The question addressed here is which biaxial strain in the (001) plane brings the volume per atom of Zr3Ti3In2C2 (P-4m2) to 17.73 Å³, to within 0.03 Å³, and it is answered by a series of PBE calculations with VASP. The setup permits computations at 0, +0.75, +1.5 and +2.25 %, and no further settings are included in the series.

Starting at 0 %, we obtain 17.35 Å³. As the current result is too low and stretching a crystal usually gives it more volume, the search continues on the side this indicates, with +0.75 %. That run gives 17.54 Å³. The linear estimate from the last two runs places the target at roughly +1.50 %, so the next run is made at +1.5 %, the nearest setting available. It gives 17.73 Å³. This lies within the tolerance around the target of 17.73 Å³, so the search ends here after three runs.